Which of 9 films that contain gallium has a band gap of 1.663 eV, within 0.070 eV? We calculate the band gap one candidate at a time with PBEsol in VASP. The table shows the mean nearest-neighbour distance of every candidate, taken from earlier calculations.

<table>
<tr><th>candidate</th><th>crystal structure</th><th>film</th><th>mean nearest-neighbour distance (Å)</th></tr>
<tr><td>GaSiO3(11-20)</td><td>P-31m</td><td>7.0 Å</td><td>1.7544</td></tr>
<tr><td>AlGa2AsP2(11-20)</td><td>P3m1</td><td>9.8 Å</td><td>2.3548</td></tr>
<tr><td>GaAlSb2(010)</td><td>Pmc2_1</td><td>22.5 Å</td><td>2.6436</td></tr>
<tr><td>Ti3Al2Ga(100)</td><td>C2/m</td><td>4.2 Å</td><td>2.6812</td></tr>
<tr><td>AlGaInSb3(100)</td><td>Imm2</td><td>8.9 Å</td><td>2.6843</td></tr>
<tr><td>Ga3Sb2P(010)</td><td>Imm2</td><td>6.2 Å</td><td>2.4733</td></tr>
<tr><td>GaIn2As3(100)</td><td>Imm2</td><td>8.4 Å</td><td>2.5075</td></tr>
<tr><td>GaInN2(010)</td><td>–</td><td>12 Å, In at the surface</td><td>1.9786</td></tr>
<tr><td>Ga3Sb2As(100)</td><td>I-4m2</td><td>8.5 Å</td><td>2.5447</td></tr>
</table>

The search relies on earlier results for films that contain gallium, in which a larger mean nearest-neighbour distance mostly comes with a smaller band gap.

1. We start with Ga3Sb2P(010), which gives 0.000 eV.
2. Too low. We therefore turn to GaInN2(010), whose mean nearest-neighbour distance is smaller at 1.9786 Å, and obtain 0.524 eV.
3. The last value lies below the target, so the next candidate needs a smaller mean nearest-neighbour distance. We choose GaSiO3(11-20) (1.7544 Å), which gives 3.217 eV.

With three runs complete, we find no crystal that meets the goal of 1.663 eV. The data and the guiding rule call for a mean nearest-neighbour distance from 1.7544 Å to 1.9786 Å, and no untried candidate lies in that window. The closest we get is 0.524 eV, for GaInN2(010).